This part of the report searches 14 crystals of space group Pm for one with a bulk modulus of 49.5 GPa, within 6.0 GPa, and the bulk modulus of each candidate is calculated in turn with PET-OMat-S in UPET 0.3.1.

For each of the candidates, the mean nearest-neighbour distance had already been calculated previously, and the values are listed below.

```
candidate    mean nearest-neighbour distance (Å)
NiPt3Si3Ge                                2.3967
Fe3Co3Ni5Pt                               2.4676
FeCo2NiB4                                 1.9572
CoPd3Pt2Si3                               2.4110
Hf3PtSi4                                  2.5589
Al4AsP3                                   2.3935
Co2Pt2SiGe                                2.3766
ZrHfCN                                    2.2858
Co3PtSi3Ge                                2.3180
Co2Pd2SiGe                                2.3581
In2AsP                                    2.6117
YAl2InN4                                  1.9724
Co2Ni2SiGe                                2.3278
TaNi6Ir2Si3                               2.3847
```

Previous results for crystals of space group Pm reveal a tendency for a larger mean nearest-neighbour distance to accompany a lower bulk modulus, and the candidates were chosen with this in mind.

1. The first calculation was done for Co2Pd2SiGe, and the result is 164.0 GPa.
2. Because the last result is too high, In2AsP was taken next, as its mean nearest-neighbour distance of 2.6117 Å is larger, and the calculation gives 52.6 GPa.

Since this result lies within the tolerance, this crystal is the one being looked for, and the search was complete after two runs.